It was to be determined at which biaxial strain in the (100) plane the minimum direct gap of SnO2 (rutile) comes to 1.59 eV within 0.01 eV. Calculations were performed with GPAW at the SCAN level. Structural relaxation had been performed with r2SCAN before the calculations reported here. The accessible settings are restricted to -0.75, 0, +0.75 and +1.5 %, and no runs are possible at any other value.

At 0 %, a value of 1.68 eV was obtained in the first run. The first value lies above the target. To establish which way to proceed, a second run was carried out at +0.75 %. The result was 1.59 eV. The tolerance is met, and the search is concluded with two runs in total.